Tuning the lattice parameter a of HfSnPb2O6 (P4/mmm) through the pressure

Our aim is a lattice parameter a of 4.0990 Å for HfSnPb2O6 (P4/mmm), within 0.0060 Å, by choosing the pressure. We find the right setting through SevenNet-l3i5 calculations done with SevenNet. Only the following settings can be computed: 0, 4, 8 and 16 GPa.

At 0 GPa, the first calculation yields 4.1479 Å.
We know that pressure usually shortens the lattice parameters. With the current value too high, this points to 8 GPa as the next setting, and the run there gives 4.0824 Å.
With the target between the results at 0 GPa and 8 GPa, the next setting is 4 GPa, which lies between them. There the value is 4.1135 Å.
No available setting meets the target of 4.0990 Å. It lies between the results for the neighbouring settings 4 GPa and 8 GPa, yet both miss it by more than the tolerance. The best we can offer is 4 GPa, which gives 4.1135 Å, and a linear interpolation puts the target at roughly 5.9 GPa.

To close, the runs are set out below in the sequence in which they were done.

```json
[
  {"pressure (GPa)": 0, "a (Å)": 4.1479},
  {"pressure (GPa)": 8, "a (Å)": 4.0824},
  {"pressure (GPa)": 4, "a (Å)": 4.1135}
]
```